This search aimed to find, among 12 crystals that contain zinc, one whose band gap came within 0.10 eV of 1.34 eV. Each candidate was calculated in turn with HSE06@PBE using GPAW. These calculations were based on structures that had earlier been relaxed with PBEsol. The table below gives the mean atomic mass of every candidate, which was known beforehand.

| candidate | mean atomic mass (u) |
|---|---|
| Zn3Al2Si3N8 (Pm) | 28 |
| MgZnHgTe3 (Imm2) | 112 |
| MgZnO2 (R3m) | 30 |
| Zn4Se3O (P-43m) | 64 |
| Zn4S3O (Cm) | 47 |
| Mg3ZnS4 (P-6m2) | 33 |
| Mg2Zn2OF6 (Pmmn) | 28 |
| Zn3Cd2HgSe6 (P3m1) | 91 |
| Zn2HgTe2Se (Imm2) | 111 |
| Zn2TeSe (P2) | 84 |
| Zn4GeS6 (Cc) | 48 |
| Zn3TeO6 (R3) | 42 |

For crystals that contain zinc, a higher mean atomic mass had mostly coincided with a smaller band gap in earlier results, so candidates were selected with this in mind.

First, MgZnO2 was calculated, with a result of 3.46 eV. To bring the value down, the search moved to a higher mean atomic mass: Zn2TeSe, with 84 u, gave 1.28 eV. With this result the crystal being looked for had been found, after two runs.